For SnO2 (Pa-3), we search for the share of Sn replaced by Zr at which the band gap equals 3.66 eV within 0.08 eV. All runs use r2SCAN+rVV10 in VASP 6.6.1. The set of possible settings consists of 0, 25, 50, 75 and 100 % and nothing in between.

The first run, at 75 %, gives 3.84 eV. That is too high, and one run does not show which way to go, so we try 50 %. It gives 3.63 eV. This matches the target 3.66 eV within the tolerance, so no further run is needed. The search uses two runs. Between the runs, an interpolation places the exact value of 3.66 eV near 53.6 %.